**Value of the biaxial strain in the (10-10) plane for a chosen density in BN (wurtzite)**

For BN (wurtzite), the biaxial strain in the (10-10) plane is sought at which the density comes to 3.559 g/cm³ within 0.007 g/cm³. The runs use PBEsol in the unnamed plane-wave code. Calculations are available only at the following settings: -0.8, 0, +0.8 and +1.6 %.

The search begins at 0 %, with a result of 3.507 g/cm³.

It is known that stretching a crystal usually lowers its density. As the value is too low, the search moves to -0.8 % and obtains 3.557 g/cm³.

The value falls inside the tolerance around the target, 3.559 g/cm³, and the search ends.